# Setting thickness of a film with (100) faces for a target minimum direct gap in SnO2 (rutile)

The question is at which thickness of a film with (100) faces the minimum direct gap of SnO2 (rutile) reaches 1.55 eV, within 0.02 eV. Calculations with PBEsol in VASP answer it. Only the settings 4.8, 7.2, 9.5 and 11.9 Å are available for runs.

Run one is at 7.2 Å. It gives 1.73 eV. This is too high. One run does not show which way to go. A second run at 9.5 Å gives 1.56 eV. This is close enough to the target. No further runs are needed.